# Finding the biaxial strain in the (100) plane at which Nb3WO8 (Cmmm) reaches the wanted volume per atom

This report tracks a search for the biaxial strain in the (100) plane that brings the volume per atom of Nb3WO8 (Cmmm) to 11.63 Å³ within 0.02 Å³, using PBEsol in VASP. Only the settings -0.75, 0, +0.75 and +1.5 % are available for runs.

Starting at -0.75 % gives 11.35 Å³. It is known that stretching a crystal usually gives it more volume. With the value too low, the next setting is 0 %, and it gives 11.49 Å³. A linear estimate from the last two runs puts the target near +0.75 %. We run at +0.75 %, the closest available setting, and get 11.63 Å³. That lies within tolerance of the target of 11.63 Å³. The search ends after three runs.